The aim of this search is to find the biaxial strain in the (0001) plane at which the density of Al3Pt2 (P-3m1) reaches 9.450 g/cm³, within 0.040 g/cm³. Each run is a PW91 calculation in GPAW 26.7.0. Runs are available only at the following settings: -3, -1.5, 0, +1.5 and +3 %.

Starting at 0 %, the calculation returns 9.566 g/cm³. The next setting follows from the fact that stretching a crystal usually lowers its density. Since the value so far is too high, the run is made at +3 %, and the result is 9.179 g/cm³. The last two results define a straight line that reaches the target at about +0.9 %. Since the closest setting available is +1.5 %, the next run uses it and gives 9.375 g/cm³. Since 0 % and +1.5 % are neighbours among the available settings and their results bracket 9.450 g/cm³ without either being within the tolerance, no setting satisfies the search. The best available is +1.5 %, at 9.375 g/cm³. Linear interpolation gives about +0.9 % for the target.